Among 13 crystals that contain gallium, the aim is to find a crystal with a band gap of 1.98 eV, within 0.10 eV. Each candidate is calculated in turn, using revPBE in Quantum ESPRESSO.

Each candidate's volume per atom has been calculated before, and the table below summarizes these results.

| candidate | structure | volume per atom (Å³) |
|---|---|---|
| GaP | wurtzite | 21.2 |
| ScGa2InO6 | Cm | 12.6 |
| Al2Ga | I4/mmm | 17.3 |
| ScGaO3 | R3c | 11.1 |
| LaYGa2O6 | P4/mmm | 11.9 |
| GaN | wurtzite | 11.9 |
| YAl2GaN4 | P-42m | 12.9 |
| Al2GaInO6 | R3 | 10.3 |
| Ga2AsN | P3m1 | 17.7 |
| NbGa2 | P6/mmm | 16.7 |
| GaP | zinc blende | 21.3 |
| GaAlN2 | P3m1 | 11.3 |
| LuGa2InO6 | Cm | 12.6 |

Among crystals that contain gallium, earlier results show that those with a larger volume per atom mostly have a smaller band gap. This guides the choice of the next candidate.

For GaP (wurtzite), the first crystal calculated, the band gap is 1.31 eV. This is too low, so the next candidate should have a smaller volume per atom. The choice is Ga2AsN, whose volume per atom is 17.7 Å³, and it gives 0.00 eV. For Ga2AsN the value moved away from the target, which the rule of thumb did not predict. The volume per atom therefore does not decide the outcome alone, and the search continues. Since the result lies below the target, a crystal with a smaller volume per atom is taken next: GaAlN2, at 11.3 Å³, which gives 2.67 eV. The linear estimate from the last two results is a volume per atom of about 13.0 Å³. Among those left, YAl2GaN4 lies closest (12.9 Å³) and gives 1.76 eV. The result falls short of the target, so the search moves to LaYGa2O6, whose volume per atom of 11.9 Å³ is smaller. It gives 3.05 eV. With the last result too high, ScGa2InO6 is chosen next for its larger volume per atom of 12.6 Å³. Its calculation gives 1.96 eV. The result matches the target of 1.98 eV within the tolerance, so the search stops with this crystal.